# Finding the share of O replaced by F at which MoO3 (P2_1/m) reaches a target lattice parameter b

The question addressed here is which share of O replaced by F brings the lattice parameter b of MoO3 (P2_1/m) to 3.8727 Å, to within 0.0100 Å, and it is answered by a series of r2SCAN+rVV10 calculations with the unnamed code. Runs are available at 0, 4.17, 8.33 and 16.67 % and at no other setting.

The first run, at 4.17 %, gives 3.7600 Å.

The result lies below the target. One run alone does not reveal the direction in which to move, so we try 16.67 % next and obtain 3.8712 Å. The target of 3.8727 Å is thus met within the tolerance, which concludes the search.